Among 12 crystals of space group R3m, we want one with a bulk modulus of 162.17 GPa, accepting a deviation of up to 7.00 GPa. The candidates are run one by one with MACE-MPA-0 in MACE 0.3.16. The table below lists the volume per atom of each candidate, taken from earlier calculations.

| candidate | volume per atom (Å³) |
|---|---|
| NbSi6C7 | 11.14 |
| Li4ZnAg2Si | 15.15 |
| KNaPd4O6 | 16.58 |
| VSi2B | 11.87 |
| CoNi2Pd | 12.25 |
| AlCoCu2 | 12.16 |
| GdAgS2 | 26.62 |
| CoNiSi2P2 | 13.15 |
| AlInBi2 | 36.17 |
| Cu4GeP10 | 17.32 |
| Sn4SeSO6 | 17.40 |
| LiInTe2 | 33.40 |

Within crystals of space group R3m, earlier results link a larger volume per atom to a lower bulk modulus in most cases. This relation shapes the choice of candidates.

A first run for AlInBi2 yields 33.87 GPa. The target lies higher, so we went to a crystal with a smaller volume per atom: Sn4SeSO6, at 17.40 Å³, which gives 70.39 GPa. This falls short of the target. A candidate with a smaller volume per atom is needed, and NbSi6C7, with a volume per atom of 11.14 Å³, gives 203.67 GPa. A straight line through the last two results puts the target at a volume per atom of about 13.09 Å³. Of the remaining candidates, CoNiSi2P2 (13.15 Å³) comes nearest, and it gives 160.72 GPa. This crystal meets the target within the tolerance, so no further candidates were needed after four runs.